The question addressed here is which share of Co replaced by Ni gives ZrCo6Si6 (P6/mmm) a density of 6.42 g/cm³, to within 0.01 g/cm³. Runs are carried out with MACE-MPA-0 in MACE. It should be borne in mind that the workflow permits runs at 0, 16.7, 50, 83.3 and 100 % alone.

A first calculation at 100 % returns 6.39 g/cm³. Next is 83.3 %, which gives 6.42 g/cm³. It was chosen because the first run, at an extreme of the range, gave a value below the target, so only one side of the range was left to search. The result is within tolerance, which concludes the search.